The question is at which share of Si replaced by Ge the density of Si3N4 (P6_3/m) reaches 3.45 g/cm³, within 0.20 g/cm³. I answered it with PET-OMat-S calculations in UPET 0.3.1. Keep in mind that runs are only possible at 0, 33.3, 50, 83.3 and 100 %, so the answer has to be one of those settings.

I started at 83.3 % and got 4.84 g/cm³. That's too high, and from one run there's no telling which way to go, so the second run is at 50 %. It gives 4.23 g/cm³. Drawing a straight line through the last two results puts the target at roughly 7 %. The closest available setting, 0 %, gives 3.13 g/cm³. The results at 0 % and 50 % bracket the target. Running at 33.3 %, between the two, gives 3.89 g/cm³. That's where the search stops, with no setting inside the tolerance. The target, 3.45 g/cm³, lies between what 0 % and 33.3 % give, and those two are neighbours. 0 % is the closer of the pair at 3.13 g/cm³, and linear interpolation puts the crossing near 14 %.